## Crystals that contain gallium: screening for a given effective hole mass

I looked for a crystal among 10 crystals that contain gallium with an effective hole mass of 1.939 mₑ, give or take 0.070 mₑ. Each candidate was calculated in turn with vdW-DF-C09 in SIESTA.

Earlier calculations already give the band gap for all candidates. Here they are:

| candidate | band gap (eV) |
|---|---|
| Ga2Cu2SeS3 (C2) | 0.752 |
| GaP (wurtzite) | 1.270 |
| GaInTe5 (I-4) | 0.703 |
| Al2GaInO6 (Cm) | 2.278 |
| AlGaIn2O6 (P-6m2) | 1.591 |
| ScGaO3 (R3c) | 3.661 |
| YGa5N6 (Cm) | 1.516 |
| Ga6SbAsP4 (C222) | 0.712 |
| NaGaSe2 (R-3m) | 0.571 |
| GaIn4P5 (I-4) | 0.718 |

For crystals that contain gallium, earlier results point to a pattern: a larger band gap usually comes with a larger effective hole mass. That is what I went by here. I began with GaP and got 0.235 mₑ. Since the result is below the target, I picked ScGaO3, with a larger band gap of 3.661 eV. Its result is 1.957 mₑ. That is close enough to 1.939 mₑ, so the search ends with this crystal.